Which of the crystals of three elements has the wanted minimum direct gap

We search among 15 crystals of three elements for one with a minimum direct gap of 4.7 eV within 0.2 eV, computing one candidate after the other with PBE in GPAW 26.7.0. All structures were relaxed with PBEsol before these calculations.

The mean atomic mass is known beforehand for every candidate, as the table shows.

| candidate | mean atomic mass (u) |
|---|---|
| CeSO (half-Heusler) | 63 |
| GaCuSe2 (I-42d) | 73 |
| TaSbO4 (Cmmm) | 61 |
| GeSnS4 (I-4) | 53 |
| Sr6GaN5 (P6_3/mcm) | 55 |
| InTlSe2 (I4/mcm) | 119 |
| WPbO5 (I4mm) | 67 |
| CaSe3C (R-3c) | 58 |
| In2Si2O7 (C2/m) | 36 |
| YScO3 (P6_3/mmc) | 36 |
| HfSnS4 (Imma) | 71 |
| MgZn2S3 (Pmn2_1) | 42 |
| Li4SiO4 (Cmcm) | 13 |
| SiGeO4 (P6_3) | 27 |
| Mg2CdO3 (C2/m) | 35 |

Earlier results for crystals of three elements show that those with a higher mean atomic mass mostly have a smaller minimum direct gap. We use this to guide the choice.

The first candidate is YScO3, and its minimum direct gap comes out as 3.3 eV.

Since the value is too low, we choose Li4SiO4, with a lower mean atomic mass of 13 u, and obtain 5.5 eV.

Fitting a straight line to the last two results places the target at a mean atomic mass of about 21 u. SiGeO4, at 27 u, is the closest of those left, and its result is 4.7 eV.

The result satisfies the target 4.7 eV, so the search ends here. It takes three runs.